### Finding the biaxial strain in the (0001) plane at which Ca3WO6 (R-3) reaches a wanted density

Using the chgnet package with CHGNet 0.3.0, we search for the biaxial strain in the (0001) plane at which the density of Ca3WO6 (R-3) equals 4.53 g/cm³, allowing 0.01 g/cm³. Runs can be performed at -2, -1, 0, +1 and +2 %, but not at any intermediate setting.

A first run at 0 % gives 4.60 g/cm³. Given that stretching a crystal usually lowers its density, we step from a result that is too high to +1 %. There we find 4.57 g/cm³. The last two runs suggest, on a straight line, a setting of about +2.3 %. We use +2 % and get 4.53 g/cm³. The result falls within the tolerance, and no further runs are needed.